At which pressure does the mean nearest-neighbour distance of Sr2MoO4 (I4/mmm) come to 2.100 Å, within 0.001 Å? We answered this with PBEsol calculations in VASP 6.6.1. Only 0, 2, 4 and 6 GPa are available as settings for the runs.

Starting at 0 GPa, we obtain 2.119 Å. The current result is too high. Because pressure usually brings the atoms closer together, the search moved to 4 GPa, which gave 2.100 Å. The search stops here, since the result matches 2.100 Å within the tolerance.